Which of 8 crystals that contain nitrogen has a maximum zone-centre phonon frequency without LO shift of 617 cm⁻¹, within 20 cm⁻¹? We calculate the maximum zone-centre phonon frequency without LO shift one candidate at a time with revPBE+D3(BJ) in CP2K 2026.2. Known values of mean atomic mass for the candidates are as follows.

```
candidate  structure  mean atomic mass (u)
ZnGeN2          P3m1                 41.51
GaN         wurtzite                 41.87
Al2InP2N        P3m1                 40.79
BN          wurtzite                 12.41
ZnGeN2           R3m                 41.51
ZnSiN2          P3m1                 30.37
In2AsN         P-4m2                 79.64
ZnSnN2          P3m1                 53.03
```

Guided by earlier results for crystals that contain nitrogen, in which the maximum zone-centre phonon frequency without LO shift is mostly lower where the mean atomic mass is higher, the search proceeds accordingly. The first candidate is GaN, with a maximum zone-centre phonon frequency without LO shift of 682 cm⁻¹. This is too high, so a crystal with a higher mean atomic mass follows: ZnSnN2, with 53.03 u. It gives 604 cm⁻¹. After two runs, this crystal is identified as the one sought.